# Which biaxial strain in the (001) plane brings MgZn3Se3S (Pm) to the target band gap?

At which biaxial strain in the (001) plane does the band gap of MgZn3Se3S (Pm) come to 3.350 eV, within 0.004 eV? We answer this with PBE0@PBE calculations in GPAW. The crystal structures used here had been relaxed beforehand with r2SCAN. We can only run the calculation at -2, -1, 0, +1 and +2 %.

To begin with, we calculate at 0 % and get 3.360 eV. That is too high, and one run does not tell us which way to go, so we try a second run at −1 %. It gives 3.366 eV. A linear estimate based on the last two runs gives about +1.7 %. The closest available choice is +2 %, which yields 3.273 eV. The target lies between the results at 0 % and +2 %, so we try +1 %, which lies between them. It gives 3.351 eV. That is inside the tolerance for a target of 3.350 eV, so we stop after four runs. To hit 3.350 eV exactly, interpolation between the runs points to about +1.01 %.

Below is the full list of runs described so far, in the order in which they were made.

```
strain (%)  band gap (eV)
0                   3.360
−1                  3.366
2                   3.273
1                   3.351
```